**Which of the crystals of space group Pmm2 that contain selenium meets the mean nearest-neighbour distance target**

Using PET-OMat-S+D3(BJ) in UPET 0.3.1, candidates from 13 crystals of space group Pmm2 that contain selenium are calculated in turn to find a mean nearest-neighbour distance of 2.4796 Å, within 0.0100 Å.

Each candidate is listed with its mean atomic mass, which is already known.

| candidate | mean atomic mass (u) |
|---|---|
| Hg8Te7Se | 161.06 |
| Zn3CdSe4 | 78.05 |
| BeCdTeSe | 82.00 |
| ZnHgTeSe | 118.14 |
| W3MoTe4Se4 | 122.81 |
| W3MoSe4S4 | 90.97 |
| Cd4Te3Se | 113.93 |
| ZnCd3SeS3 | 72.22 |
| CdHgTeSe | 129.89 |
| ZnCd3Se2S2 | 78.08 |
| W2TeSe3 | 122.03 |
| ZnPbTeSe | 119.79 |
| W3MoSe8 | 106.60 |

For crystals of space group Pmm2 that contain selenium, earlier calculations found a larger mean nearest-neighbour distance mostly where the mean atomic mass is higher. The next candidate is picked on that basis. First candidate: ZnPbTeSe, with a mean nearest-neighbour distance of 2.7056 Å. The value lies above the target. A lower mean atomic mass is called for, and ZnCd3SeS3, at 72.22 u, gives 2.4509 Å. Linear estimate from the last two results: a mean atomic mass of about 77.58 u. Next is Zn3CdSe4 (78.05 u), the closest left, with 2.4768 Å. Found after three runs: this crystal is within the tolerance of the target value.